## Dependence of the band gap of KCdF3 (cubic perovskite) on the pressure

A search was made for the pressure at which the band gap of KCdF3 (cubic perovskite) equals 6.213 eV to within 0.004 eV, using GLLB-SC as implemented in GPAW 26.7.0. The atomic positions and cell shapes had been optimized beforehand with r2SCAN. Calculations are available only at 0, 3, 6 and 12 GPa, so the search is confined to these settings.

Starting at 3 GPa, the calculation gives 6.188 eV. This is too low, and a single run does not show in which direction to move, so a second calculation is made at 12 GPa. It gives 6.125 eV. A linear estimate based on the two most recent runs places the target near -0.6 GPa, so the next calculation is made at 0 GPa, the closest available setting. It yields 6.212 eV. This meets the target: at 0 GPa the value is 6.212 eV, reached after three runs.

The runs described above are listed in the following table in the order in which they were carried out.

```
pressure (GPa)  band gap (eV)
3                       6.188
12                      6.125
0                       6.212
```